Using MACE-MPA-0+D3(BJ) in MACE, we calculate the surface energy of 11 films that contain gallium one at a time until one reaches 1.09 J/m², within 0.03 J/m². For each candidate, the table below lists the mean nearest-neighbour distance obtained in earlier calculations.

```
candidate,crystal structure,film,mean nearest-neighbour distance (Å)
Ga2AsP(010),Cm,5.9 Å,2.357
GaAlAs2(11-20),P3m1,8.1 Å,2.441
Al4GaSb5(100),Imm2,8.7 Å,2.647
Al2GaIn2As5(010),Cm,4.1 Å,2.475
GaAlP2(100),Pmn2_1,7.7 Å,2.323
LuGaO3(11-20),R3c,8.1 Å,1.939
Ga3AlN4(010),Cm,7.9 Å,1.882
GaInP2(11-20),P3m1,4.0 Å,2.356
GaIn2AsP2(100),Imm2,8.3 Å,2.432
Al5GaAs4P2(010),Cm,12.0 Å,2.374
Al4GaP5(100),I-4m2,5.8 Å,2.314
```

Within films that contain gallium, earlier results link a larger mean nearest-neighbour distance to a lower surface energy in most cases, which offers a guide for the search. A first calculation on GaAlP2(100) yields 0.97 J/m². As the value is too low, the next candidate should have a smaller mean nearest-neighbour distance. For Al4GaP5(100), with 2.314 Å, the calculation gives 1.08 J/m². That crystal meets the target within the tolerance, so the search concludes here, having taken two runs.